A band gap of 2.4 eV, within 0.1 eV, is the target of this search among 12 crystals that contain zinc. For each candidate, the band gap is obtained from a separate HSE06 calculation in VASP. These calculations were performed on structures that had already been relaxed at the PBEsol level.

For all candidates, the mean atomic mass is available in advance, as listed below.

\begin{tabular}{lr}
\hline
candidate & mean atomic mass (u) \\
\hline
CsZn4Bi2As (P4/mmm) & 111 \\
MgZn3O4 (Pm-3m) & 36 \\
Zn5CdSb4 (P-42m) & 93 \\
ZnCdGeSnO6 (R3) & 47 \\
ZnSn4Te4Se (R3m) & 113 \\
K4ZnCd3O6 (P1) & 47 \\
Zn3Cd3TeSe3S2 (Cm) & 80 \\
ZnS (R3m) & 49 \\
SrZnSbF (P4/nmm) & 73 \\
Zn4TeS3 (P-43m) & 61 \\
K2Zn2O3 (P2\_1/c) & 37 \\
CaZnSbF (P4/nmm) & 62 \\
\hline
\end{tabular}

In earlier results for crystals that contain zinc, the band gap is mostly smaller when the mean atomic mass is higher. The selection of candidates is based on this. The search starts with Zn5CdSb4, which gives 0.0 eV. This result is below the target, so a crystal with a lower mean atomic mass is taken next: ZnCdGeSnO6, whose mean atomic mass is 47 u. It gives 3.2 eV. Drawing a straight line through the last two points, the target should sit near a mean atomic mass of 58 u. Zn4TeS3 is nearest among those left, with 61 u, and comes out at 2.3 eV. This is within the tolerance around the target of 2.4 eV, so this crystal is the one sought. The search is ended after three runs.